## Search among crystals that contain zinc for a target phonon-limited resistivity at 300 K

Runs with PBEsol in the unnamed plane-wave code are used to find a crystal with a phonon-limited resistivity at 300 K of 12.3 μΩ cm, within 2.0 μΩ cm. There are 12 crystals that contain zinc to choose from, and they are calculated one at a time.

The Drude plasma energy of each candidate is known from earlier calculations. The table lists these values.

```
candidate    structure  Drude plasma energy (eV)
TaZn2      cubic Laves                       3.9
SrZnCuGe2        I-4m2                       4.8
ZrZn2      cubic Laves                       4.0
HfZn3            Fm-3m                       4.4
CaZn5           P6/mmm                       6.2
YZn          CsCl type                       4.2
MgScZn2        Heusler                       5.5
ZrZnNi4          F-43m                       2.8
CaZn3Ga           I4mm                       6.7
NaZnGe          P4/nmm                       5.0
Li2ZnAl          F-43m                       7.1
BaZnSi        P6_3/mmc                       2.3
```

Among crystals that contain zinc, a higher Drude plasma energy mostly goes with a lower phonon-limited resistivity at 300 K. The search uses this to pick candidates.

HfZn3 is calculated first. It gives 21.4 μΩ cm.

This result is too high. A crystal with a higher Drude plasma energy is therefore next. This is NaZnGe, with a Drude plasma energy of 5.0 eV. It gives 19.2 μΩ cm.

The last two results define a straight line. It reaches the target at a Drude plasma energy of about 6.9 eV. Li2ZnAl is nearest among those left, at 7.1 eV, and it gives 6.0 μΩ cm.

A linear estimate gives about 6.1 eV for the Drude plasma energy. Among the remaining crystals, CaZn5 at 6.2 eV is nearest. It gives 12.0 μΩ cm.

The result matches the target of 12.3 μΩ cm within the tolerance. The search ends with this crystal.